We search 14 crystals of space group C2 that contain oxygen for one with a mean nearest-neighbour distance of 1.93 Å. A deviation of up to 0.03 Å is accepted. Each candidate is calculated in turn with MACE-MPA-0+D3(BJ) in MACE.

The following table gives one known value per candidate, the mean atomic mass.

| candidate | mean atomic mass (u) |
|---|---|
| KCuH2O2 | 22.8 |
| LaScHf2O7 | 59.3 |
| CsCuH2O2 | 38.4 |
| RbCuH2O2 | 30.5 |
| Sb4S3O3 | 63.1 |
| Cs2BiSbO4 | 82.6 |
| MgZn3Hg2O6 | 59.8 |
| MgSc3HfIn3O12 | 43.7 |
| GeCO4 | 24.8 |
| LuYSi2O7 | 39.3 |
| AlGaP2O8 | 23.9 |
| Si2GeSnO8 | 31.3 |
| NaCuH2O2 | 20.1 |
| K2Ag2SiGeO6 | 40.9 |

Within crystals of space group C2 that contain oxygen, crystals with a higher mean atomic mass mostly show a larger mean nearest-neighbour distance. This comes from earlier results. It guides which candidate we try.

The first crystal tried is MgSc3HfIn3O12. The result is 2.01 Å. The result is too high. The search moves to a lower mean atomic mass. The next candidate is LuYSi2O7, at 39.3 u. It yields 1.74 Å. Drawing a straight line through the two latest results gives a mean atomic mass of about 42.4 u. The nearest candidate left is K2Ag2SiGeO6, with a mean atomic mass of 40.9 u. Its result is 1.95 Å. The result lies within the tolerance. So this is the crystal sought.